Here's a search for the biaxial strain in the (0001) plane at which Sc2RuBiO6 (R3) has a volume per atom of 12.907 Å³ (tolerance 0.010 Å³). All runs are PBE, done in Quantum ESPRESSO. We can only run at -1.5, -0.75, 0, +0.75 and +1.5 %, which means the closest match among those is the best we can report.

Starting at 0 %, the result is 12.783 Å³. The value so far is too low. Since stretching a crystal usually gives it more volume, the next setting to try is +1.5 %, which gave 12.912 Å³. That's within the tolerance, so the search is done. For exactly 12.907 Å³, interpolation between runs gives a setting of about +1.442 %.